Goal for TiNbAlC (P-6m2): find the biaxial strain in the (0001) plane at which its mean nearest-neighbour distance reaches 2.3165 Å, within 0.0007 Å. We calculate this with PET-MAD-S 1.6 in UPET 0.3.1. The available settings are limited to -1, -0.5, 0, +0.5 and +1 %, and the answer must be sought among these.

At 0 % the first run comes out at 2.3136 Å. +0.5 % is the next setting to try, since the current value is too low and stretching a crystal usually moves its atoms apart. It comes out at 2.3168 Å. This falls within the tolerance of the target, and the search ends after two runs.